We want to find the biaxial strain in the (001) plane at which ScNbSi2O8 (I-4m2) has a minimum direct gap of 2.92 eV, give or take 0.01 eV. The runs use PBE in VASP. For this question the available settings are 0, +1.2, +2.4 and +3.6 %. Intermediate values cannot be run.

We start at +2.4 % and obtain 2.82 eV. Too low so far. We need a second point to see the trend, and a run at +3.6 % gives 2.72 eV. Following a straight line through the last two runs leads to roughly +1.2 %. The closest available setting, +1.2 %, yields 2.92 eV. Since this is within the tolerance, we stop here.

Below, the same runs are set out in a single table, in the order in which they were carried out.

| strain (%) | minimum direct gap (eV) |
|---|---|
| 2.4 | 2.82 |
| 3.6 | 2.72 |
| 1.2 | 2.92 |